### Searching films that contain phosphorus for a target ionisation energy

I ask which of 13 films that contain phosphorus has an ionisation energy of 4.61 eV, within 0.08 eV, and calculate the ionisation energy one candidate at a time with PBEsol in VASP.

From earlier calculations, I have the following values of band gap for the candidates.

<table>
<tr><th>candidate</th><th>crystal structure</th><th>film</th><th>band gap (eV)</th></tr>
<tr><td>BaPCl(010)</td><td>Cc</td><td>4.7 Å</td><td>1.16</td></tr>
<tr><td>Ga2PN(11-20)</td><td>R3m</td><td>3.5 Å</td><td>2.39</td></tr>
<tr><td>Al3P2N(11-20)</td><td>P3m1</td><td>7.2 Å</td><td>1.50</td></tr>
<tr><td>In5As2P3(110)</td><td>–</td><td>10 Å, As at the surface</td><td>0.85</td></tr>
<tr><td>Al2GaIn2P5(11-20)</td><td>R3m</td><td>4.0 Å</td><td>1.92</td></tr>
<tr><td>B3PN2(11-20)</td><td>P3m1</td><td>5.5 Å</td><td>1.04</td></tr>
<tr><td>GaAlP2(11-20)</td><td>R3m</td><td>7.7 Å</td><td>1.21</td></tr>
<tr><td>In4CdP4Se(11-20)</td><td>R3m</td><td>8.4 Å</td><td>1.21</td></tr>
<tr><td>GaInBP3(11-20)</td><td>P3m1</td><td>7.5 Å</td><td>0.87</td></tr>
<tr><td>AlIn2SbP2(010)</td><td>Imm2</td><td>10.6 Å</td><td>0.34</td></tr>
<tr><td>Na4HgP2(11-20)</td><td>R-3m</td><td>9.9 Å</td><td>0.81</td></tr>
<tr><td>Al2SbP(110)</td><td>–</td><td>9 Å, P at the surface</td><td>0.69</td></tr>
<tr><td>Zn7Al7Sb2P5S7(11-20)</td><td>–</td><td>13 Å, Sb at the surface</td><td>1.46</td></tr>
</table>

For films that contain phosphorus, earlier results indicate that the ionisation energy is mostly higher where the band gap is larger. This guides my choice.

I begin with GaAlP2(11-20) and find an ionisation energy of 5.58 eV. The value lies above the target, so I select AlIn2SbP2(010), with a smaller band gap of 0.34 eV. I find 4.64 eV. This crystal matches the target of 4.61 eV within the tolerance, so it is the one I was looking for. The search took two runs.